This section seeks the biaxial strain in the (0001) plane for which Cd4TeS3 (P3m1) attains a mean nearest-neighbour distance of 2.5424 Å, allowing a deviation of 0.0010 Å. The mean nearest-neighbour distance is calculated with PBEsol using VASP. Runs were possible at -3.6, -2.4, -1.2 and 0 % only, and the discussion below is confined to these settings.

As a starting point, the calculation at 0 % gives 2.5571 Å.

At -2.4 %, the calculation gives 2.5428 Å. This setting was selected because the preceding value was too high and because stretching a crystal usually moves its atoms apart.

As this value is within the tolerance of the target, the search is concluded, having required two runs in total.